Target: a lattice parameter c of 10.09 Å ± 0.03 Å for LaAgSb2 (P4/nmm). The setting varied is pressure, and each run is a PET-OMAD-S calculation in UPET. The available settings are limited to 0, 2, 4 and 8 GPa.

The search begins at 0 GPa, which yields 10.38 Å. It is known that pressure usually shortens the lattice parameters. As the value at this point was too high, 4 GPa was chosen next and returned 10.11 Å. This meets the target within the tolerance, and the search finished after two runs.